## Search among crystals of space group P-6m2 that contain carbon for a given formation energy

Which of 14 crystals of space group P-6m2 that contain carbon has a formation energy of -0.3145 eV/atom, within 0.0600 eV/atom? The formation energy is calculated with LDA in SIESTA 5.4.2, one candidate at a time. Candidates and their volume per atom, known from earlier calculations:

| candidate | volume per atom (Å³) |
|---|---|
| ZrTiWC | 14.268 |
| ZrTiMoC | 14.234 |
| GeSnC2 | 16.689 |
| TaNbC2 | 12.698 |
| Nb2VCN2 | 10.012 |
| ZrTaAlC | 15.081 |
| NaZnCO3F | 10.672 |
| TaV3C4 | 10.901 |
| TaNb2CN2 | 10.695 |
| Hf2CN | 11.599 |
| Mo2SiC | 12.130 |
| Zr3TaC4 | 14.196 |
| Nb2MoCN2 | 10.464 |
| TaNb3C4 | 12.755 |

The choice is guided by earlier results for crystals of space group P-6m2 that contain carbon: where the volume per atom is larger, the formation energy is mostly higher as well. ZrTiWC is run first and yields -0.2463 eV/atom. Above the target. A smaller volume per atom is tried with Zr3TaC4 (14.196 Å³), which gives -0.6143 eV/atom. That is too low, so a crystal with a larger volume per atom is next: ZrTiMoC, at 14.234 Å³. It gives -0.2869 eV/atom. This crystal is the one looked for, found after three runs.